The target is a lattice parameter a of 2.945 Å ± 0.003 Å for NbN (NiAs type). The pressure is varied and each setting is evaluated with PET-OMAD-S in UPET 0.3.1. Calculations are available only at the following settings: 0, 5, 10, 15 and 20 GPa.

The search starts at 10 GPa, giving 2.929 Å. The current value is too low. Since pressure usually shortens the lattice parameters, the next run uses 0 GPa and gives 2.960 Å. Taking the last two results as linear gives about 4.8 GPa for the target. The nearest available setting is 5 GPa, with 2.943 Å. With this result inside the tolerance, the search concludes after three runs.